**Screening crystals that contain copper for a set minimum direct gap**

Among 13 crystals that contain copper, we are looking for one whose minimum direct gap is 2.27 eV, to within 0.08 eV. Each candidate is calculated in turn with HSEsol in VASP. Before these calculations, all structures were relaxed with PBE.

The following table gives the known mean atomic mass for every candidate.

| candidate | mean atomic mass (u) |
|---|---|
| Cu3TeS3Cl (R3m) | 56.23 |
| Ba4Cu2Se3O3 (Cm) | 80.11 |
| CuBr (wurtzite) | 71.72 |
| CuCl (zinc blende) | 49.50 |
| InCu7O4 (P2/m) | 51.97 |
| ScInCu2O4 (P-3m1) | 43.86 |
| CuCl (wurtzite) | 49.50 |
| Ba4Cu2S3O3 (Cm) | 68.38 |
| CuAgBr2 (R3m) | 82.81 |
| CuAgCl2 (P3m1) | 60.58 |
| CuI (wurtzite) | 95.22 |
| NaCuO2 (C2/m) | 29.63 |
| AlInCu2O4 (P-3m1) | 41.61 |

Earlier results for crystals that contain copper show that those with a higher mean atomic mass mostly have a smaller minimum direct gap. We use this to guide the choice among the candidates.

We begin with Cu3TeS3Cl, which gives 1.93 eV.

We are too low, which points to a crystal with a lower mean atomic mass. With 49.50 u, CuCl (zinc blende) fits, and it gives 2.22 eV.

With that, this crystal meets the target of 2.27 eV, and no further candidates need checking.